The strain along [1-100] under uniaxial stress at which the band gap of GaInP2 (P3m1) reaches 0.484 eV within 0.004 eV is sought. It is determined by PBE calculations with VASP 6.6.1. Only -3, -2, -1 and 0 % are supported as settings for new runs.

At 0 %, a value of 0.574 eV is obtained. With the end of the range already tried and found too high, the remaining settings all lay on one side. Of these, -2 % was chosen next. It gave 0.520 eV. A linear estimate from the last two runs puts the target near -3.3 %. At -3 %, the closest setting available, 0.486 eV is obtained. With this, 0.484 eV is matched within the tolerance after three runs, and the search is closed.

The runs are summarised in the following table, in order of execution.

| strain (%) | band gap (eV) |
|---|---|
| 0 | 0.574 |
| -2 | 0.520 |
| -3 | 0.486 |